# Finding the thickness of a film with (11-20) faces that gives CdS (NiAs type) a chosen surface energy

We look for the thickness of a film with (11-20) faces at which the surface energy of CdS (NiAs type) reaches 0.181 J/m², within 0.010 J/m², using PBE in GPAW. Any run has to use one of 3.8, 7.6, 11.5 and 15.3 Å.

The first run, at 3.8 Å, gives 0.110 J/m². Since the opening run used a limiting setting and its value was too low, only one side is left to try. Running 11.5 Å next gives 0.247 J/m². Next comes 7.6 Å, between 3.8 Å and 11.5 Å, where the target lies. It gives 0.179 J/m². This lies within the tolerance of the target, so the search ends after three runs.

Below is every run from this study, in chronological order.

```
thickness (Å)  surface energy (J/m²)
3.8                            0.110
11.5                           0.247
7.6                            0.179
```